**Progress on a search of films that contain manganese by net spin moment per atom**

Which of the 9 films that contain manganese reaches a net spin moment per atom of 0.30 μB, within 0.05 μB? We answer this by calculating candidates one at a time with PBE in VASP. The table below lists the density of states near the Fermi level of each candidate, taken from earlier calculations.

```
candidate      crystal structure    film  DOS within 0.2 eV of the Fermi level (states/eV per atom)
MnSb(10-10)            NiAs type  14.2 Å                                                        0.6
MnCoPb(11-20)           P6_3/mmc   9.0 Å                                                        1.0
MnCu5(001)                  P2/m  12.7 Å                                                        0.4
CsMn2P2(101)              I4/mmm  11.1 Å                                                        0.6
Mn2FeGe(100)                Ama2   6.2 Å                                                        1.1
BaMn2As2(101)             I4/mmm  11.2 Å                                                        0.6
Mn2As(001)                P4/nmm  19.0 Å                                                        0.9
MnFeB8(110)                 P2/m   5.0 Å                                                        0.2
Mg2MnB6(001)                C2/m  12.4 Å                                                        0.3
```

For films that contain manganese, previous results suggest that the density of states near the Fermi level and the net spin moment per atom tend to rise together: a higher density of states near the Fermi level mostly means a larger net spin moment per atom. The search makes use of this.

1. We started with MnSb(10-10), which gives 1.64 μB.
2. The result is above the target, which points to a crystal with a lower density of states near the Fermi level. Next is Mg2MnB6(001) (0.3 states/eV per atom), giving 0.29 μB.

This crystal meets the target within the tolerance, so no further candidates were needed after two runs.